Tuning the density of MgS (rock salt) by pressure

Using UPET 0.3.1 with PET-MAD-S 1.6, runs at several values of the pressure are made until the density of MgS (rock salt) is within 0.02 g/cm³ of 3.06 g/cm³. Runs are available only at the following settings: 0, 5, 10 and 15 GPa.

The search starts at 10 GPa, which gives 2.93 g/cm³. Going to 15 GPa is the natural next step, because the value is too low and pressure raises the density. The run at 15 GPa gives 3.06 g/cm³. That is within the tolerance, so the search ends here.